For SrTiSnPbO6 (R3m) we search for the strain along [0001] under uniaxial stress that gives a band gap of 2.74 eV within 0.01 eV. Each run is a PBE calculation in CP2K 2026.2. Calculations can be done at -1.5, -0.75, 0, +0.75 and +1.5 %, and at no other setting.

Our first setting is 0 %. It gives 2.77 eV. Above target. To learn which way the value moves, we run at +1.5 % as well and obtain 2.70 eV. The linear estimate from the two latest results is about +0.64 %. At +0.75 %, the nearest available setting, the result is 2.74 eV. That is within the tolerance, so the search ends here.